Which of 9 crystals of space group P312 reaches a density of 7.2 g/cm³, to within 0.1 g/cm³? Candidates are calculated in turn with r2SCAN in VASP. The table gives the known mean atomic mass of every candidate.

| candidate | mean atomic mass (u) |
|---|---|
| GaBiSO6 | 45 |
| Al7Rh3WMo | 65 |
| TiSnO4 | 38 |
| CdMoSiO6 | 37 |
| Al10WMo | 46 |
| GaBiSeO6 | 50 |
| GaBiTeO6 | 56 |
| Ag2SnBiAsS6 | 74 |
| HfCdMoO6 | 54 |

For crystals of space group P312, earlier results link a higher mean atomic mass with a higher density in most cases, which indicates where to look next. First, Al10WMo is calculated, giving a density of 5.0 g/cm³. The value is too low, which points to a higher mean atomic mass. The next candidate, Al7Rh3WMo at 65 u, gives 7.4 g/cm³. The value is too high, which points to a lower mean atomic mass. The next candidate, GaBiTeO6 at 56 u, gives 7.2 g/cm³. With this result the crystal sought is found, and no further candidates are examined.